### Finding the right formation energy among crystals that contain aluminium

Here we search 12 crystals that contain aluminium for a formation energy of −0.5954 eV/atom. The tolerance is 0.0700 eV/atom. We calculate one candidate after the other with PBE in Quantum ESPRESSO. From earlier calculations, each candidate has a known mean nearest-neighbour distance. The table collects them.

```
candidate          mean nearest-neighbour distance (Å)
Al3Ga3PN5 (P3m1)                                1.9770
Al2Ni2PtRu (P4mm)                               2.5268
AlIn3SbP3 (Amm2)                                2.5193
TiAl2Ru (F-43m)                                 2.6640
Al2CoCu2 (Imm2)                                 2.4782
AlBiO3 (R3m)                                    1.9579
TiTaAl6 (C2/m)                                  2.7129
AlInSbAs (Pmm2)                                 2.6149
GaAlN2 (R3m)                                    1.9192
Al3Ru (P-3m1)                                   2.6235
AlPO4 (P2_1)                                    1.5726
Al5InN6 (C2/m)                                  2.0187
```

Earlier results give us a rule of thumb for crystals that contain aluminium. When the mean nearest-neighbour distance is larger, the formation energy is mostly higher too. This guides which candidate we try.

We begin with AlBiO3 and get −2.0395 eV/atom.

Too low. The next candidate should have a larger mean nearest-neighbour distance. We choose TiAl2Ru, whose mean nearest-neighbour distance is 2.6640 Å, and get −0.5510 eV/atom.

It meets the target within the tolerance. We have found our crystal.